**Locating a given Fermi velocity among crystals of space group I4/mmm**

The aim is to identify, among 11 crystals of space group I4/mmm, a crystal whose Fermi velocity is 3.267 ×10⁵ m/s to within 0.400 ×10⁵ m/s. Candidates are calculated one after another with PBEsol using VASP 6.6.1. Each candidate's mean nearest-neighbour distance has already been calculated. The values are given in the table below.

```
candidate  mean nearest-neighbour distance (Å)
CdHg3                                    3.150
TaNiGe2                                  2.649
Al3In                                    2.926
InHg2                                    3.149
AgW2                                     2.667
Cr2Tl                                    2.536
ZrAg2                                    2.866
Ag3Sn                                    2.937
KC2                                      1.831
RbN2                                     1.726
Ag3Pd                                    2.820
```

For crystals of space group I4/mmm, earlier results indicate that mean nearest-neighbour distance and Fermi velocity mostly rise together. Candidates with a larger mean nearest-neighbour distance are therefore expected to have a higher Fermi velocity.

For CdHg3, the first crystal calculated, the Fermi velocity is 11.227 ×10⁵ m/s. The value is above the target. Next comes a crystal with a smaller mean nearest-neighbour distance: Cr2Tl, at 2.536 Å. Its result is 2.961 ×10⁵ m/s. This value lies within the tolerance, which identifies the crystal sought. The search stops after two runs.